This section describes how I searched for the volume per atom at which the pressure of Mn (Pm-3m) equals -9 GPa within 1 GPa, with calculations at the LDA level in the unnamed code. Only 10.643, 11.086, 11.53 and 11.973 Å³ can be used as settings.

At 11.973 Å³, the first calculation yields -16 GPa. The value so far is too low. Since a smaller volume means a higher pressure, I moved to 11.086 Å³, which gave 0 GPa. A linear estimate from the last two points gives about 11.58 Å³, so I chose the nearest available setting, 11.53 Å³. This yields -9 GPa. The value is within the tolerance, so the search was complete after three runs.

Below, each run mentioned in the text appears in the order in which I performed it.

| volume per atom (Å³) | pressure (GPa) |
|---|---|
| 11.973 | -16 |
| 11.086 | 0 |
| 11.53 | -9 |